Biaxial strain in the (001) plane as a control on the band gap of Sr2HfSnO6 (I4/m)

This exercise finds the biaxial strain in the (001) plane giving Sr2HfSnO6 (I4/m) a band gap of 4.25 eV, within 0.02 eV. All runs are PBEsol calculations in Quantum ESPRESSO 7.5. The calculations can be set up for the following settings and no others: -1.5, -1, -0.5 and 0 %.

We start at 0 % and obtain 4.12 eV.

The first result, taken at an end of the range, was too low. This leaves only one direction open. Running with −0.5 % gives 4.20 eV.

The last two runs define a line that meets the target near −0.81 %. Running at −1 %, the nearest setting, gives 4.28 eV.

Both neighbouring settings, −1 % and −0.5 %, miss the tolerance, although the target of 4.25 eV lies between their results. The search therefore reports −1 % as the closest, with 4.28 eV. Interpolating linearly between the two results gives an estimate of about −0.81 %.

Below, the runs described above are listed in the order they were made.

| strain (%) | band gap (eV) |
|---|---|
| 0 | 4.12 |
| −0.5 | 4.20 |
| −1 | 4.28 |